Task: find the biaxial strain in its plane that brings the mean nearest-neighbour distance of Cr2GePbI2 (single layer) to 2.7968 Å. The result may deviate by 0.0007 Å. We compute with PET-OMat-S in UPET. We can run the calculation at 0, +0.5, +1 and +1.5 %, and at no other setting.

At +0.5 %, the first run yields 2.7916 Å.

The value so far is too low. We know that stretching a crystal usually moves its atoms apart. The next setting is therefore +1 %. It gives 2.7966 Å. This matches the target of 2.7968 Å within the tolerance. The search ends after two runs.